For GeS2 (P4_2/nmc), I searched for the share of Ge replaced by Si that sets its mean nearest-neighbour distance to 2.23 Å, within 0.01 Å, using r2SCAN+D3(BJ) in VASP. I could only run the calculations at 0, 25, 50, 75 and 100 %, so the answer has to come from those settings.

The first calculation, at 75 %, comes out at 2.15 Å. That is too low, and one run does not tell me which way to go, so I tried 100 % next. It gives 2.14 Å. Wrong direction. On the other side, at 25 %, the result is 2.19 Å. That step went the right way but not far enough, so I went further, to 0 %. It gives 2.23 Å. This is within the tolerance, so the search is over.